## Selecting one of the crystals that contain indium by its effective hole mass

We want a crystal among 9 crystals that contain indium whose effective hole mass is 0.14 mₑ to within 0.03 mₑ. Each candidate is calculated separately with HLE17 in VASP. All structures were taken from an earlier relaxation with r2SCAN.

Known band gaps from earlier calculations, one per candidate:

| candidate | band gap (eV) |
|---|---|
| AlGa2In2P5 (R3m) | 1.3 |
| In2CuAuS4 (I-4) | 0.6 |
| AlInAsP (P3m1) | 1.1 |
| Sc2GaIn2N5 (R-3m) | 1.9 |
| Sc2AlIn2N5 (R-3m) | 1.8 |
| TaInPt (half-Heusler) | 0.3 |
| Na2GaInS4 (I-4) | 3.0 |
| GaInAu2S4 (I-4) | 0.5 |
| Li2GaInS4 (I-4) | 3.3 |

The choice follows a trend from earlier results for crystals that contain indium: where the band gap is larger, the effective hole mass is mostly larger as well. The search starts with AlInAsP, which yields 0.23 mₑ. This is too high, so the next candidate has a smaller band gap: In2CuAuS4, at 0.6 eV. It gives 0.42 mₑ. Contrary to what its band gap suggests, the value for In2CuAuS4 moved away from the target. Factors other than the band gap matter, and the search goes on. Since the value exceeds the target, we pick TaInPt, with a smaller band gap of 0.3 eV. Its result is 0.12 mₑ. This crystal is the match, and the search concludes.